## Screening crystals that contain magnesium for a target density

Which of 13 crystals that contain magnesium has a density of 4.566 g/cm³, within 0.100 g/cm³? The density is calculated for one candidate at a time, with PET-OMat-S in UPET.

The mean atomic mass is known for all candidates. It is listed below.

| candidate | mean atomic mass (u) |
|---|---|
| MgHgGe2As4 (I-4) | 84 |
| Mg3ZnBe2Cd2S8 (P2) | 40 |
| MgCd2Sn2S5 (Imm2) | 65 |
| Mg3ZnCd4Te5Se3 (Pm) | 91 |
| Mg3Zn3Se4S2 (Pmn2_1) | 54 |
| MgCuSeS (Pmm2) | 50 |
| MgCd5Te3Se3 (P3m1) | 101 |
| MgAl4 (R-3m) | 26 |
| Ca2MgHgI2N2 (Cmm2) | 73 |
| Mg5SeS4 (C2/m) | 33 |
| MgHg5S6 (P3m1) | 102 |
| MgCd3Te4 (R3m) | 109 |
| CaMg2CdI2N2 (Cmm2) | 60 |

For crystals that contain magnesium, earlier results link the mean atomic mass and the density. A higher mean atomic mass mostly means a higher density. The choice of candidates follows this rule.

The search begins with MgCd5Te3Se3. Its density is 5.122 g/cm³. Too high. A crystal with a lower mean atomic mass is next. MgHgGe2As4 has 84 u and gives 5.339 g/cm³. The result for MgHgGe2As4 went the wrong way. The mean atomic mass is clearly not the only factor. The search goes on. Since the value is too high, we move to a lower mean atomic mass. The candidate is CaMg2CdI2N2 (60 u), which gives 3.943 g/cm³. A straight line through the last two results puts the target at a mean atomic mass of about 71 u. Of the candidates left, Ca2MgHgI2N2 comes nearest, with 73 u. It gives 4.521 g/cm³. The value fits the target within the tolerance. The search ends after four runs.